At what biaxial strain in the (100) plane does the mean nearest-neighbour distance of Si4Ge (Cm) reach 2.4336 Å, within 0.0006 Å? Calculations with GFN1-xTB in tblite are used to answer this. The available runs are limited to the settings -0.5, 0, +0.5 and +1 %.

The initial run is made at 0 % and gives 2.4292 Å.

Given that stretching a crystal usually moves its atoms apart, a value that is too low points towards +0.5 %. The run at that setting gives 2.4332 Å.

That result lies within the tolerance, and the search is complete.